### A prescribed volume per atom for Sn3Te2Se (P-3m1) and the biaxial strain in the (0001) plane required to reach it

The following question is considered: at which biaxial strain in the (0001) plane is a volume per atom of 30.32 Å³ obtained for Sn3Te2Se (P-3m1), within 0.05 Å³? It is answered by calculations with r2SCAN in VASP. The settings open to calculation are restricted to -2.25, -1.5, -0.75 and 0 %.

The search is begun at 0 %, where 30.40 Å³ is obtained.

Because the current result is too high and stretching a crystal usually gives it more volume, the search proceeds to −0.75 %. The value found there is 30.17 Å³.

No setting meets the tolerance. The settings −0.75 % and 0 % are neighbours, and their results enclose the target of 30.32 Å³ without either coming close enough. Of the two, 0 % comes closest, giving 30.40 Å³. Interpolating linearly between them, the target would be reached at about −0.26 %.